At what number of layers does GaInSe2 (C2/m) reach an electron affinity of 4.38 eV, to within 0.02 eV? Calculations with PBE+D3(BJ) in the unnamed code can settle this. Only the following settings are available for the runs: 1, 2, 3 and 4 layers.

At 3 layers the result is 4.31 eV. This falls short of the target. To find out which way to move, the next run is at 1 layer, and it comes out at 4.05 eV. The result moved away from the target, so I went the other way, to 4 layers, which gives 4.39 eV. That is within the tolerance, so the search stops here.

Below is a summary of every calculation mentioned above, listed in the order it was done.

| layers | electron affinity (eV) |
|---|---|
| 3 | 4.31 |
| 1 | 4.05 |
| 4 | 4.39 |